Tuning the minimum direct gap of LiCuCl2 (R-3m) by pressure

Calculations with LDA, carried out in FLEUR, are used to find the pressure that brings the minimum direct gap of LiCuCl2 (R-3m) to 1.98 eV, within 0.03 eV. Structural relaxation preceded these calculations and was done with r2SCAN. Calculations are available only at the following settings: 0, 3, 6, 9 and 12 GPa.

The first run, at 6 GPa, gives 2.56 eV.

Since one run cannot show the direction, a second is made at 3 GPa after this high value. It returns 2.29 eV.

Drawing a straight line through the two latest results puts the target near -0.4 GPa. At 0 GPa, the nearest setting, the result is 1.99 eV.

With that, the result lies within the tolerance, and the search stops after three runs.

In the table that follows, each run is given in the order it was carried out.

```
pressure (GPa)	minimum direct gap (eV)
6	2.56
3	2.29
0	1.99
```